At which strain along [010] under uniaxial stress does the volume per atom of Si11Ge (Pmm2) reach 20.36 Å³, within 0.02 Å³? Calculations with PBEsol in VASP answer this. Runs can only be done at 0, +1, +2 and +3 %. Nothing in between is available.

A first run at 0 % gives a value of 20.26 Å³.

So far the result is too low. It is known that stretching a crystal usually gives it more volume. This points to +2 % as the next setting, and it gives 20.49 Å³.

From a linear estimate through the last two points, the target lies near +0.9 %. The closest available setting, +1 %, yields 20.37 Å³.

The target of 20.36 Å³ is met within the tolerance, and the search finishes after three runs.